**Finding the thickness of a film with (010) faces that gives Al2GaInSb2P2 (Cm) a target ionisation energy**

Target: an ionisation energy of 5.36 eV for Al2GaInSb2P2 (Cm), within 0.03 eV. The thickness of a film with (010) faces is varied. Runs use PBEsol in Quantum ESPRESSO 7.5. Runs are available only at 4.1, 6.2, 8.3 and 10.4 Å.

Run 1 at 6.2 Å gives 5.03 eV. Too low. A second run at 10.4 Å shows which way to go. It gives 4.66 eV. Wrong direction. So the next run is at 4.1 Å, on the other side. Result: 5.35 eV. This is within the tolerance. The search ends.